# Solution sheet: effective hole mass of crystals of three elements

Goal: an effective hole mass of 0.738 mₑ, within 0.070 mₑ. Candidates: 14 crystals of three elements. Method: PBE+D3 in SIESTA 5.4.2, one candidate per run. The geometries used here were relaxed with another method, PBEsol. The band gap of every candidate is known from earlier calculations. Here they are.

```
candidate  structure  band gap (eV)
Ga3AsP2         P3m1           1.34
Al3InO6           R3           3.74
AlGa4Sb5         R3m           0.31
GaAlSb2         P3m1           0.43
ZnIn2Se4        Ama2           0.86
ZnSnO3           R32           1.24
LiCuS       P4_2/mmc           0.68
Ag3IBr2       I4/mmm           0.87
MgHg4S5        I-4m2           0.30
MgSiN2        Pna2_1           4.21
Al8AsP7           Cm           0.60
MgCd3Te4       P-43m           1.25
Al3In2As5       Imm2           0.92
NaBS2         P2_1/c           2.05
```

Earlier results for crystals of three elements show that a larger band gap mostly goes with a larger effective hole mass. We use this to choose.

1. Start with Al3In2As5. The result is 0.367 mₑ.
2. Too low. Next is Ga3AsP2, whose band gap is larger (1.34 eV). The result is 0.178 mₑ.
3. This is further from the target, not closer. So the band gap is not the only factor. We go on with the search after Ga3AsP2. Since the result is below the target, the next candidate has a larger band gap. The choice is NaBS2 (2.05 eV), which gives 0.756 mₑ.

So this is the crystal we wanted. It meets 0.738 mₑ.